At which biaxial strain in the (11-20) plane does the density of Si3Ge (P-6m2) reach 3.07 g/cm³, within 0.01 g/cm³? This is answered here by calculations with PBEsol in GPAW. Keep in mind that runs exist only for -0.75, 0, +0.75 and +1.5 %, so the answer must be one of these settings.

A first calculation at 0 % yields 3.14 g/cm³. Because stretching a crystal usually lowers its density, a result that is too high tells us which side to search on. The next run uses +1.5 % and gives 3.07 g/cm³. This is within the tolerance, so the search ends here.